### Candidates for a target elastic constant C12 among crystals of space group I-42d

Objective: identify which of 15 crystals of space group I-42d has an elastic constant C12 of 55.4 GPa, within 0.9 GPa. The elastic constant C12 is calculated with WC in SIESTA 5.4.2, one candidate at a time. Mean nearest-neighbour distance for each candidate, from earlier calculations:

| candidate | mean nearest-neighbour distance (Å) |
|---|---|
| GaAgTe2 | 2.68 |
| ZnSnSb2 | 2.70 |
| AlInAs2 | 2.51 |
| GaCuSe2 | 2.42 |
| CdSnSb2 | 2.82 |
| InAgS2 | 2.50 |
| AgInTe2 | 2.78 |
| InAlSb2 | 2.71 |
| ZnGeAs2 | 2.45 |
| GaCuTe2 | 2.59 |
| ZnSiAs2 | 2.40 |
| MgSnAs2 | 2.63 |
| MgGeAs2 | 2.51 |
| AlAgTe2 | 2.67 |
| MgSiAs2 | 2.44 |

Guide for crystals of space group I-42d: a larger mean nearest-neighbour distance mostly means a lower elastic constant C12, according to earlier results.

The first candidate is AlAgTe2, with an elastic constant C12 of 48.7 GPa. The result is below the target, so the next candidate has a smaller mean nearest-neighbour distance: GaCuTe2, at 2.59 Å. It gives 43.8 GPa. The value for GaCuTe2 is further from the target than before, which the rule of thumb does not predict. Other factors besides the mean nearest-neighbour distance apply, and the search proceeds. Since the value falls short of the target, GaCuSe2 is chosen next for its smaller mean nearest-neighbour distance of 2.42 Å. Result: 55.6 GPa. The target of 55.4 GPa is met by this crystal, and the search stops here.